The question here is at which pressure the mean nearest-neighbour distance of Sr2Zr2P3Cl3 (Amm2) reaches 2.659 Å, within 0.001 Å. I answered it with PBE calculations in Quantum ESPRESSO 7.5. Only a fixed set of settings could be run, namely 0, 0.5, 1 and 2 GPa.

The first run, at 0.5 GPa, gave 2.664 Å.

It is known that pressure usually brings the atoms closer together. Because the current value was too high, this pointed to 1 GPa as the next setting, and the run there gave 2.658 Å.

The result meets the target of 2.659 Å within the tolerance, which ended the search after two runs.

Between the runs, the value of 2.659 Å would be met exactly at roughly 0.917 GPa.